Aim: find the strain along [0001] under uniaxial stress at which Ti3GeO8 (P312) has a volume per atom of 22.92 Å³, within 0.02 Å³. The runs use PBEsol in VASP. Worth bearing in mind that runs are limited to -4.5, -3, -1.5 and 0 %.

A first calculation at 0 % comes out at 23.11 Å³. Because stretching a crystal usually gives it more volume, and the current value is too high, -1.5 % is the setting to try next. It gives 23.04 Å³. A straight line through the last two runs reaches the target at about -4.1 %. The nearest setting available is -4.5 %, which gives 22.79 Å³. By a linear estimate the target sits at about -2.9 %, so the next run is at the nearest available setting, -3 %. Result: 22.93 Å³. That is near enough to 22.92 Å³. Search finished after four runs.

All runs so far, in the order they were made:

```
strain (%)  volume per atom (Å³)
0                          23.11
-1.5                       23.04
-4.5                       22.79
-3                         22.93
```